A change in volume per atom of 2.706 % is wanted, within 0.200 %. The candidates are 11 tin-doped crystals. Each is calculated in turn, with HSE06 in the unnamed code.

For each candidate, distance to the site's neighbours has already been calculated. The results are given in the table.

```
candidate    crystal structure                      defect  mean distance to neighbours (Å)
SiS2                     I-42d  Sn-doped, cell of 48 atoms                            2.397
AgPt3               Cu3Au type  Sn-doped, cell of 32 atoms                            2.802
Hf2CN4                   P-3m1  Sn-doped, cell of 28 atoms                            2.063
ZnSiN2                  Pna2_1  Sn-doped, cell of 32 atoms                            2.006
MgPb5Se4S2                C2/m  Sn-doped, cell of 48 atoms                            3.045
Sr3SiO                    Imma  Sn-doped, cell of 40 atoms                            3.615
Nb2WSi3C6                 P3m1  Sn-doped, cell of 48 atoms                            2.327
La2MgZn3Al4              P-4m2  Sn-doped, cell of 30 atoms                            2.738
Al3Ni2                   P-3m1  Sn-doped, cell of 30 atoms                            2.741
Ti2GaN                P6_3/mmc  Sn-doped, cell of 32 atoms                            2.906
InSb                      Cmcm  Sn-doped, cell of 24 atoms                            3.039
```

It has been found for tin-doped crystals that, where the distance to the site's neighbours is larger, the change in volume per atom is mostly smaller. This guides the search.

The first candidate is Sn-doped MgPb5Se4S2. Its change in volume per atom comes out as -0.260 %. The value is too low. The next candidate, Sn-doped Hf2CN4, has a smaller distance to the site's neighbours (2.063 Å). For it, 0.716 % is obtained. Too low a value is found. Next comes Sn-doped ZnSiN2, whose distance to the site's neighbours is smaller, at 2.006 Å. The result is 3.535 %. The search ends without a match. From the results so far and the search rule, the wanted crystal should have a distance to the site's neighbours between 2.006 Å and 2.063 Å. No untried candidate falls in this range. The closest result was obtained for Sn-doped ZnSiN2, at 3.535 %.